Tuning the refractive index of SiO2 (rutile) by share of Si replaced by Hf

This search finds the share of Si replaced by Hf for which SiO2 (rutile) reaches a refractive index of 2.15, with a tolerance of 0.01. Runs use SOGGA in VASP. Permitted settings for the runs are 0, 25, 50, 75 and 100 %. Intermediate values are not available.

Run 1 is at 100 %: 2.18. The first run already used a setting at the end of the range, and its value came out too high. That leaves only the settings on one side of it, so the next run uses 75 %. It gives 2.15. That meets the target within the tolerance. The search stops here after two runs.